# Setting the minimum direct gap of GeSnO4 (P-3m1) by adjusting the biaxial strain in the (0001) plane

Using HSE06 as run in the unnamed code, calculations are performed for GeSnO4 (P-3m1) at several values of the biaxial strain in the (0001) plane until its minimum direct gap lies within 0.050 eV of 3.313 eV. The geometries were taken from an earlier relaxation with rVV10. The calculations are possible at the settings -2, -1, 0, +1 and +2 % and at no others.

The first calculation, at 0 %, gives 3.056 eV.
This is too low, and a single run does not show which way the setting should move, so a second run is made at +1 %. It gives 2.789 eV.
A straight line through the last two results reaches the target at about −1.0 %. The nearest available setting is −1 %, which gives 3.324 eV.
This is within the tolerance, and the search ends here after three runs.